The task is to tune the biaxial strain in the (11-20) plane for ZnHgSeS (P3m1) until its in-plane stress is 0.373 GPa, give or take 0.070 GPa. Each run is a vdW-DF-C09 calculation in SIESTA 5.4.2. Only -1, -0.5, +0.5 and +1 % can be used as settings.

We start at −0.5 %. The result is −0.379 GPa.

The current result is too low. We know that more stretching needs more tensile stress. So we move to +0.5 %. The result there is 0.393 GPa.

This meets the target of 0.373 GPa. The search took two runs.